Searching over the pressure for a target lattice parameter a in InAgAu2Sn (P3m1)

For InAgAu2Sn (P3m1), which pressure gives a lattice parameter a of 4.6311 Å, to within 0.0050 Å? Calculations with revPBE, run in SIESTA, will tell us. Calculations can only be run at the following settings: 0, 2, 4 and 6 GPa.

We start at 0 GPa, which gives 4.7353 Å. At this stage the value is too high. We know that pressure usually shortens the lattice parameters, so we move to 4 GPa and obtain 4.6620 Å. From a straight line through the two most recent points, the target lies near 5.7 GPa. At 6 GPa, the nearest available setting, the result is 4.6303 Å. As this falls within the tolerance, we stop the search, having made three runs in total.